Search over biaxial strain in the (001) plane for a target mean nearest-neighbour distance in CaS (rock salt)

Using LDA in SIESTA 5.4.2, the biaxial strain in the (001) plane is varied until the mean nearest-neighbour distance of CaS (rock salt) lies within 0.0010 Å of 2.7749 Å. Runs are possible at 0, +0.8, +1.6 and +2.4 % only, so the answer has to be one of these settings.

A first run is made at 0 % and gives 2.7887 Å.

Starting at the edge of the range produced a result that was too high. The search therefore continues on the one remaining side with +1.6 %, for which the calculation gives 2.7753 Å. That result lies close enough to 2.7749 Å, so no further run is needed.